This search covers 8 sheets that contain cadmium. The target effective electron mass is 0.284 mₑ, within 0.007 mₑ. Candidates are calculated one after the other with PBE+D3(BJ) in GPAW. Table: band gap for each candidate, from earlier calculations.

| candidate | form | band gap (eV) |
|---|---|---|
| Cd2I3Cl | 3 layers | 2.023 |
| CdSnS2 | single layer | 0.899 |
| CdHgBr4 | 2 layers | 2.140 |
| CdI2 | 2 layers | 2.329 |
| CdMoTeO6 | single layer | 3.228 |
| ZnCdBr4 | 2 layers | 3.112 |
| ZnCd2Cl6 | 2 layers | 3.850 |
| CdCl2 | single layer | 3.967 |

The choice uses a trend seen before in sheets that contain cadmium. Crystals of this kind with a larger band gap mostly have a larger effective electron mass.

1. The first candidate, CdI2, gives 0.455 mₑ.
2. The result is too high. Next is a crystal with a smaller band gap: CdHgBr4, with 2.140 eV. It gives 0.365 mₑ.
3. A linear estimate places the target near a band gap of 1.970 eV. The next candidate is Cd2I3Cl (2.023 eV), the closest of those remaining, with a result of 0.431 mₑ.
4. The result for Cd2I3Cl moved away from the target. This goes against the rule of thumb. So the band gap is not all that counts. The search goes on. To bring the value down, CdSnS2 is calculated (band gap 0.899 eV, smaller): 0.281 mₑ.

This crystal is the one sought. The search ends.